**Mg4SiGeO8 (P3m1) and the strain along [0001] under uniaxial stress needed for a target volume per atom**

We look for the strain along [0001] under uniaxial stress that brings the volume per atom of Mg4SiGeO8 (P3m1) to 11.18 Å³, within 0.01 Å³, using rigid-ion Morse calculations in LAMMPS 22 Jul 2025. Only the settings -1.6, -0.8, 0, +0.8 and +1.6 % are available for calculation.

The first run, at 0 %, gives 11.10 Å³.

So far the result is too low, and physics points the way: stretching a crystal usually gives it more volume. The search therefore tries +0.8 % and obtains 11.14 Å³.

Fitting a straight line to the last two runs, we expect the target at about +1.60 %. The run at +1.6 %, the nearest setting, returns 11.18 Å³.

This result lies close enough to the target of 11.18 Å³, and the search ends after three runs.